For Mn3Fe4Co (C2/m), we search for the strain along [100] under uniaxial stress that brings the mean nearest-neighbour distance to 2.4167 Å, allowing a deviation of 0.0020 Å. All runs use PBEsol in Quantum ESPRESSO 7.5. Only the following settings are available for runs: -2, -1, 0 and +1 %.

Starting at −2 %, we find 2.3841 Å. Our current result is too low. We know that stretching a crystal usually moves its atoms apart, and this tells us to move to 0 %. There the value is 2.4058 Å. Drawing a straight line through the last two results, we expect the target near +1.0 %. We run at +1 %, the closest setting available, and obtain 2.4176 Å. We have reached the target of 2.4167 Å within the tolerance, which ends the search.

The runs discussed so far are summarised below, in the sequence in which they were performed.

```
strain (%)  mean nearest-neighbour distance (Å)
−2                                       2.3841
0                                        2.4058
1                                        2.4176
```